# Locating the biaxial strain in the (10-10) plane at which ThLaRu6B4 (P6/mmm) attains a prescribed mean nearest-neighbour distance

This section follows a search for the biaxial strain in the (10-10) plane that gives ThLaRu6B4 (P6/mmm) a mean nearest-neighbour distance of 2.306 Å, within 0.002 Å, the mean nearest-neighbour distance being calculated with r2SCAN in the unnamed code. Runs are possible at no settings other than -3, -2, -1 and 0 %, so the question can be answered only to within the spacing of this set.

At 0 %, the starting point, the result is 2.350 Å. It is known that stretching a crystal usually moves its atoms apart. With the current value too high, this fixes the side on which the search must continue, and the run with -1 % returned 2.335 Å. On a linear estimate based on the last two runs the target lies at roughly -2.9 %. Of the settings available, -3 % comes closest, and there the result is 2.307 Å. That is close enough to 2.306 Å, so no further run is needed.